Target: a mean nearest-neighbour distance of 2.324 Å for MnS (NiAs type), within 0.003 Å. To get there, the pressure is changed and each run is calculated in Quantum ESPRESSO 7.5 with PBEsol. We can set up runs at 2.5, 5, 7.5 and 10 GPa and at no other setting.

At 2.5 GPa the result is 2.350 Å.

Pressure usually brings the atoms closer together. With the value too high, that points to 5 GPa as the next setting. Result: 2.324 Å. Target reached, and the search ends after two runs.